The question addressed here is at which shear strain between [110] and [001] the mean nearest-neighbour distance of In2AsP (P-4m2) comes to 2.5686 Å within 0.0006 Å. Calculations with PBEsol in VASP provide the answer. Runs can be carried out at 0, +1.5, +3 and +4.5 %, and at no other setting.

The opening run is made at 0 % and gives 2.5767 Å. The value from the first run, made at the end of the available range, is too high. The search accordingly moves to the settings that remain on one side, beginning with +3 %, which gives 2.5686 Å. The run at +3 % gives 2.5686 Å, which meets the target of 2.5686 Å. The search required two runs.